Setting the lattice parameter c of Li2FeOsN6 (R-3) by pressure

The aim is to find the pressure at which Li2FeOsN6 (R-3) has a lattice parameter c of 11.809 Å to within 0.050 Å, using MACE-MPA-0 in MACE. Only 0, 4, 8 and 16 GPa can be used as settings for the runs.

We started at 4 GPa, which gives 12.243 Å. The value so far is too high. Since pressure usually shortens the lattice parameters, the next run uses 16 GPa, which gives 11.784 Å. That falls within the tolerance, which ends the search after two runs. Between the runs, an exact 11.809 Å corresponds to roughly 15.35 GPa.